The task: find the share of Te replaced by I at which HfTeSe (sheet) has a film height of 3.415 Å, to within 0.004 Å. We compute with PBEsol in VASP. The set of possible settings consists of 0, 8.33, 14.29 and 25 % and nothing in between.

At 8.33 %, the first calculation yields 3.393 Å. Since the value is too low and the direction unknown, we add a run at 0 %. It returns 3.342 Å.

The last two runs, joined by a straight line, reach the target near 11.9 %. The run at 14.29 %, the nearest setting, returns 3.417 Å. We accept this result, since it falls within the tolerance around the target 3.415 Å. The search ends after three runs.